**Tuning the lattice parameter c of YNi4B (P6/mmm) by share of Ni replaced by Co**

At which share of Ni replaced by Co does the lattice parameter c of YNi4B (P6/mmm) equal 6.847 Å, within 0.004 Å? PBEsol calculations in VASP are used to answer this. Runs are available at 0, 25, 50, 75 and 100 % and at no intermediate or further settings.

A first run at 50 % results in 6.840 Å. The result is too low. A second run at 0 % is needed to see the direction of the change and gives 6.868 Å.

Since the target is between the values at 0 % and 50 %, 25 % is chosen next. The result is 6.850 Å. Since this is close enough to 6.847 Å, the search is complete.